The task is to find, among 14 crystals that contain phosphorus, a crystal whose longitudinal speed of sound is 3.14 km/s, allowing a deviation of 0.20 km/s. We calculate the candidates one after another with SevenNet-l3i5 in SevenNet. We start from earlier calculations, which provide the mean nearest-neighbour distance of each candidate. The following table summarizes them.

<table>
<tr><th>candidate</th><th>structure</th><th>mean nearest-neighbour distance (Å)</th></tr>
<tr><td>Ti2NbP2C</td><td>P3m1</td><td>2.341</td></tr>
<tr><td>LiIn3P2Te2</td><td>P-4m2</td><td>2.662</td></tr>
<tr><td>Zn2Ge2As3P</td><td>C2</td><td>2.418</td></tr>
<tr><td>NbP</td><td>rock salt</td><td>2.540</td></tr>
<tr><td>Mo3As2P</td><td>R32</td><td>2.520</td></tr>
<tr><td>B4PN3</td><td>P-43m</td><td>1.640</td></tr>
<tr><td>Rb2Cd8AsP5</td><td>P2/m</td><td>2.740</td></tr>
<tr><td>Ga4In2AsP5</td><td>Cm</td><td>2.420</td></tr>
<tr><td>MnNiP2</td><td>P-3m1</td><td>2.318</td></tr>
<tr><td>MnFe3Co4P4</td><td>Pm</td><td>2.206</td></tr>
<tr><td>Ga2In4As5P</td><td>Cm</td><td>2.562</td></tr>
<tr><td>ZnP4</td><td>P2_1/c</td><td>2.263</td></tr>
<tr><td>Al4PN3</td><td>Pm</td><td>1.957</td></tr>
<tr><td>Al2Ga4P3N3</td><td>P3m1</td><td>2.102</td></tr>
</table>

Earlier results for crystals that contain phosphorus show that those with a larger mean nearest-neighbour distance mostly have a lower longitudinal speed of sound. We use this trend to guide our choice.

A first calculation is made for Al2Ga4P3N3. The result is 6.04 km/s. We are above the target, so we look for a larger mean nearest-neighbour distance. The choice falls on Ga4In2AsP5, with 2.420 Å, which gives 4.99 km/s. This is too high, so we next choose a crystal with a larger mean nearest-neighbour distance: LiIn3P2Te2, whose mean nearest-neighbour distance is 2.662 Å. It gives 3.49 km/s. The last two results define a straight line, which reaches the target at a mean nearest-neighbour distance of approximately 2.718 Å. The remaining candidate nearest to this is Rb2Cd8AsP5, with 2.740 Å, and it gives 3.17 km/s. This meets the target: Rb2Cd8AsP5 gives 3.17 km/s. The search required four runs.